Calculations with PBEsol, performed in GPAW, are used to determine the pressure at which the lattice parameter a of SrZn2Sb2 (P-3m1) equals 4.4461 Å to within 0.0050 Å. Calculations are available only at the following settings: 0, 1, 2 and 4 GPa.

At 0 GPa, the initial calculation yields 4.4700 Å. So far the value is too high. It is known that pressure usually shortens the lattice parameters. The search therefore moves to 1 GPa, and the result is 4.4442 Å. The target of 4.4461 Å is thereby met within the tolerance, and the search stops here.